### A crystal with a wanted effective electron mass among crystals of space group C2/m

Problem: which of 8 crystals of space group C2/m has an effective electron mass of 0.393 mₑ, within 0.020 mₑ? The effective electron mass is calculated for one candidate at a time with LAK in VASP. The crystal structures used here had previously been relaxed with PBE. Before starting, we collect the minimum direct gap of each candidate from earlier calculations in a table.

```
candidate  minimum direct gap (eV)
ZnSiO3                         3.5
YSc2Al3N6                      1.5
TaPb2SbS6                      0.7
Sr2HfSnO6                      5.0
TaPb2BiS6                      1.1
Sr2HfTiO6                      3.3
La4Y2O9                        4.5
Sr2HfPbO6                      2.6
```

Among crystals of space group C2/m, earlier results show that the effective electron mass is mostly larger where the minimum direct gap is larger. This rule guides the search.

A first calculation on TaPb2BiS6 returns 0.332 mₑ.

To bring the value up, the next candidate has a larger minimum direct gap: YSc2Al3N6 (1.5 eV). It returns 0.353 mₑ.

The last two results, joined by a straight line, point to a minimum direct gap of about 2.3 eV. Nearest among those left is Sr2HfPbO6 (2.6 eV), which yields 0.411 mₑ.

This is the crystal we were looking for, so the search ends.